Determination of the share of Ge replaced by Sn at which Ge (diamond) attains a specified volume per atom

The task is to find the share of Ge replaced by Sn at which Ge (diamond) has a volume per atom of 26.8 Å³, to within 0.6 Å³. The answer is sought through PBE calculations in the unnamed plane-wave code. The settings open to calculation are restricted to 0, 25, 50, 75 and 100 %.

Starting at 75 %, one obtains 33.4 Å³. The result lies above the target. To learn which way to go, a second calculation is made at 100 %, giving 36.8 Å³. Drawing a straight line through the two latest results gives roughly 26 %. The run is made at 25 %, the nearest available, and returns 26.9 Å³. The result meets the target within the tolerance, and the search stops here, after three runs.